**Searching crystals of space group I4mm that contain oxygen for a target Young's modulus**

We searched 8 crystals of space group I4mm that contain oxygen for a Young's modulus of 92.78 GPa (tolerance 4.00 GPa), calculating one candidate after another with PBEsol in Quantum ESPRESSO.

For each candidate, the formation energy from earlier calculations is as follows:

| candidate | formation energy (eV/atom) |
|---|---|
| HfGeN2O | -1.241 |
| ZrHfN2O | -2.271 |
| HfTiN2O | -2.167 |
| BaSrTiO4 | -3.120 |
| BaLaAlO4 | -3.152 |
| Ca4SbAsO | -1.722 |
| CaLaAlO4 | -3.287 |
| LaAlPbO4 | -2.656 |

Earlier results for crystals of space group I4mm that contain oxygen suggest that the Young's modulus is mostly lower where the formation energy is higher, and the search uses this as a guide.

Starting with ZrHfN2O, we obtain 112.88 GPa. That is too high, so next is a crystal with a higher formation energy: HfTiN2O, at -2.167 eV/atom. It gives 120.29 GPa. The rule of thumb fails for HfTiN2O, whose result moved away from the target. Clearly the formation energy is not the whole story, and the search continues. Since the value exceeds the target, a candidate with a higher formation energy is chosen, namely Ca4SbAsO (-1.722 eV/atom). The calculation yields 90.96 GPa. That identifies the crystal sought, and no further candidates are needed.